Adjusting the share of La replaced by Bi to set the formation energy of LaInO3 (Pnma)

This search aims to find the share of La replaced by Bi at which LaInO3 (Pnma) attains a formation energy of -1.429 eV/atom, to within 0.060 eV/atom, using PBEsol calculations in VASP. Runs were possible at 0, 25, 50, 75 and 100 % and at no other settings, which limits the question to these points.

The search opens with a run at 75 %, which gives -1.749 eV/atom. The value is too low. Because one run cannot indicate the direction, a second one at 100 % is needed, and it gives -1.462 eV/atom. The result falls within the tolerance, which ends the search after two runs.